Candidates from a set of 11 crystals of four elements are calculated in turn, with PET-OMat-S in UPET, until one has a Debye temperature within 20.00 K of 446.62 K.

For all candidates, the mean atomic mass is known in advance. The values are as follows.

| candidate | structure | mean atomic mass (u) |
|---|---|---|
| NaScBi2As2 | Pmm2 | 106 |
| GaCuHg2S4 | I-4 | 83 |
| ZnSnAsP | Pmm2 | 72 |
| Hf2NbAlO8 | Cmm2 | 50 |
| Sr2MnFeO6 | Fm-3m | 38 |
| ZrHf2CN2 | P3m1 | 81 |
| Sc2AlIn2N5 | C2/m | 42 |
| TaVMo2P4 | Pmm2 | 68 |
| Co3PtSi2Ge2 | Pm | 72 |
| ZnCd2Hg2Te5 | Imm2 | 133 |
| MgCd5Te3Se3 | P3m1 | 101 |

In earlier results for crystals of four elements, the mean atomic mass and the Debye temperature mostly move in opposite directions: a higher mean atomic mass comes with a lower Debye temperature. The search uses this.

1. The calculation for Hf2NbAlO8, the first candidate, yields 552.94 K.
2. To bring the value down, a candidate with a higher mean atomic mass is taken: TaVMo2P4, at 68 u. The result is 537.07 K.
3. A value above the target calls for a higher mean atomic mass. The choice is ZrHf2CN2, whose mean atomic mass is 81 u, and its result is 529.47 K.
4. Since the value is too high, the search moves to a higher mean atomic mass. MgCd5Te3Se3, with 101 u, gives 170.58 K.
5. A straight line through the last two results puts the target at a mean atomic mass of about 86 u. Of the remaining candidates, GaCuHg2S4 is nearest, with 83 u. It gives 234.98 K.

The search yields no result. By the rule of the search and the values obtained so far, the required mean atomic mass is between 81 u and 83 u. The candidates not yet tried all fall outside this range. The closest value, 529.47 K, belongs to ZrHf2CN2.